**Comparing crystals that contain germanium against a target mean nearest-neighbour distance**

The aim is to find, among 15 crystals that contain germanium, a crystal with a mean nearest-neighbour distance of 2.567 Å within 0.030 Å. Candidates are calculated one after another with PBE in CP2K. Already available for all candidates is the mean atomic mass, shown in the table.

| candidate | mean atomic mass (u) |
|---|---|
| LuCo2SiGe (I4mm) | 78.7 |
| Ni2SiGe (Pmc2_1) | 54.5 |
| GeO2 (P3_121) | 34.9 |
| GeSnSb4Te8 (P1) | 121.4 |
| Cu3AuGe4 (P2/m) | 84.8 |
| Si4Ge2SnC3 (R3m) | 41.2 |
| ZrTi3Si2Ge2 (Pm) | 54.5 |
| GePb (I-4m2) | 139.9 |
| Si2Ge3Pb (Imm2) | 80.2 |
| ZnGeAs2 (I-42d) | 72.0 |
| WMoSi2Ge2 (Cmmm) | 80.2 |
| Si5Ge3 (P3m1) | 44.8 |
| Si8GeSn2C5 (Cm) | 37.2 |
| ScGaGeS4 (I-4m2) | 45.1 |
| W2MoSi5Ge (Cm) | 75.2 |

Earlier results indicate that, for crystals that contain germanium, the mean nearest-neighbour distance is mostly larger where the mean atomic mass is higher. The choice of candidates follows this pattern.

1. Calculating Si8GeSn2C5 first gives a mean nearest-neighbour distance of 2.019 Å.
2. This is too low, so a crystal with a higher mean atomic mass is tried next: Cu3AuGe4, whose mean atomic mass is 84.8 u. It gives 2.541 Å.

The result is close enough to 2.567 Å, so this crystal is the one the search was looking for.